The aim here is to find the biaxial strain in the (11-20) plane at which the band gap of ZnS (P6_3mc) comes to 2.122 eV, within 0.005 eV. Each step is a PBEsol calculation run in GPAW. Calculations are available only at -2.4, -1.2, 0, +1.2 and +2.4 %, so the answer has to be one of these settings.

The search opens with a run at 0 %, which gives 2.094 eV.

This is too low, and a single run does not tell us which way to move, so a second run is made at -2.4 %. It gives 2.135 eV.

The linear estimate from the last two runs is about -1.6 %. The nearest setting we can use is -1.2 %, giving 2.122 eV.

The run at -1.2 % gives 2.122 eV and so meets the target. In total we needed three runs.